There are 9 crystals that contain carbon to choose from. The target is a minimum direct gap of 1.986 eV, with a tolerance of 0.090 eV. The candidates are calculated one after another with LDA in FLEUR. The crystal structures had been relaxed with PBE before these calculations.

The mean atomic mass is already known for every candidate. It is listed in the table below.

| candidate | mean atomic mass (u) |
|---|---|
| Ca4SeCI2 (C2/m) | 63.1 |
| Ca4TeCI2 (C2/m) | 69.2 |
| TiSiC2 (P3m1) | 25.0 |
| SiC (R-3m) | 20.0 |
| Si5SnC6 (P31m) | 27.6 |
| HfC (zinc blende) | 95.3 |
| SiC (P6_3mc) | 20.0 |
| GeC (zinc blende) | 42.3 |
| TiSiC2 (P6_3mc) | 25.0 |

Earlier results for crystals that contain carbon show a trend. Those with a higher mean atomic mass mostly have a smaller minimum direct gap. We use this to guide the choice.

First, SiC (P6_3mc) is calculated. The result is 3.284 eV. Since the value is too high, the search moves to a higher mean atomic mass. The next candidate is Ca4SeCI2, with 63.1 u. It gives 0.925 eV. A linear estimate from the last two results gives a mean atomic mass of about 43.7 u. The closest remaining candidate is GeC, at 42.3 u. Its result is 3.181 eV. After three runs, no matching crystal was found. The search rule and the earlier results set the expected mean atomic mass between 42.3 u and 63.1 u. However, no untried candidate has a mean atomic mass in this interval. The nearest result belongs to Ca4SeCI2, with a value of 0.925 eV.